The question was which of 13 sheets that contain selenium comes to a minimum direct gap of 1.83 eV, within 0.06 eV. I calculated the minimum direct gap one candidate at a time with r2SCAN+D3(BJ) in the unnamed code.

The table below lists the mean nearest-neighbour distance of each candidate, taken from earlier calculations.

```
candidate             form  mean nearest-neighbour distance (Å)
Hf3SnSe2S6        2 layers                                 2.57
Sn4Se7S           2 layers                                 2.67
Zr3TiSe8      single layer                                 2.56
Bi3SbTe3Se3   single layer                                 2.91
As2Se3            2 layers                                 2.40
Sn3Se4S2      single layer                                 2.63
Ga3In3Te4Se2      2 layers                                 2.61
AlIn3Se4          2 layers                                 2.54
Mo2SeS3       single layer                                 2.42
AgBiP2Se6         4 layers                                 2.33
Zr2Hf3SeS9        2 layers                                 2.55
Hf3Se5S           3 layers                                 2.62
ScAsTeSe2     single layer                                 2.73
```

Since earlier results for sheets that contain selenium show that a larger mean nearest-neighbour distance mostly comes with a smaller minimum direct gap, I let this guide the choice.

I started with ScAsTeSe2, whose minimum direct gap came out at 0.45 eV.

That is too low, so next I took a crystal with a smaller mean nearest-neighbour distance: AgBiP2Se6, whose mean nearest-neighbour distance is 2.33 Å. It gave 1.84 eV.

This is therefore the crystal the search was meant to find, reached after two runs.